Control of the volume per atom of Ta2N (P-31m) by the biaxial strain in the (0001) plane

We ask at which biaxial strain in the (0001) plane the volume per atom of Ta2N (P-31m) reaches 12.76 Å³ within 0.02 Å³, and answer this with LDA calculations in the unnamed code. We compute this quantity only at -1.5, -0.75, 0, +0.75 and +1.5 %.

A first calculation at +1.5 % gives 13.06 Å³. So far the value is too high. The known trend that stretching a crystal usually gives it more volume points toward +0.75 %, and the run there produces 12.95 Å³. The straight line through the two most recent points crosses the target at roughly −0.55 %. Running at −0.75 %, as close as the settings allow, gives 12.75 Å³. This result lies within the tolerance, and the search ends.